**Density of NbAs (I4_1md) as a function of pressure**

At which pressure does the density of NbAs (I4_1md) reach 8.54 g/cm³, within 0.02 g/cm³? PBEsol calculations in VASP are used to find out. Runs are available only at 0, 2.5, 5 and 10 GPa.

A first calculation at 0 GPa yields 8.12 g/cm³.

The current value is too low, and pressure raises the density. This points to 5 GPa as the next setting. It gives 8.34 g/cm³.

From the last two runs, a straight line places the target at roughly 9.5 GPa, so the nearest available setting, 10 GPa, is run next and gives 8.55 g/cm³.

The search is complete after three runs, since this value is within the tolerance.

The runs described above are summarized below in chronological order.

```
pressure (GPa)  density (g/cm³)
0                          8.12
5                          8.34
10                         8.55
```